Using r2SCAN in VASP, we calculate the ionisation energy of 9 sheets that contain zirconium one by one until a value of 6.17 eV, within 0.03 eV, is found. All structures used here were relaxed beforehand with PBE+D3(BJ). As a starting point, the table below gives the band gap of each candidate, taken from earlier calculations.

| candidate | form | band gap (eV) |
|---|---|---|
| ZrP2H2O6 | single layer | 4.904 |
| ZrSe2 | 3 layers | 0.528 |
| ZrHf2Se3S3 | single layer | 0.965 |
| ZrSnS4 | single layer | 0.580 |
| ZrS2 | parallel, S over Zr | 1.236 |
| ZrHf2S6 | 2 layers | 1.401 |
| ZrNCl | 3 layers | 2.090 |
| ZrSnSe3S | single layer | 1.070 |
| ZrTiN2Cl2 | single layer | 1.452 |

Among sheets that contain zirconium, a larger band gap has mostly gone together with a higher ionisation energy in earlier results, and the choice of candidates is guided by this. Starting with ZrS2, we obtain an ionisation energy of 6.69 eV. With the result above the target, we continue with ZrSe2, whose band gap is smaller at 0.528 eV. It gives 5.82 eV. From the last two results, a linear estimate suggests a band gap of about 0.813 eV. We therefore calculate ZrHf2Se3S3, whose band gap of 0.965 eV is the closest left, and obtain 6.05 eV. A linear estimate from the last two results places the target near a band gap of 1.193 eV. The closest remaining candidate is ZrSnSe3S (1.070 eV), which yields 6.31 eV. The search ends here without a match for the target of 6.17 eV. The results obtained so far, read alongside the guiding rule, indicate that the wanted crystal should have a band gap between 0.965 eV and 1.070 eV. No candidate that remains untried has a band gap in this interval. Of the crystals computed, ZrHf2Se3S3 came closest, with a value of 6.05 eV.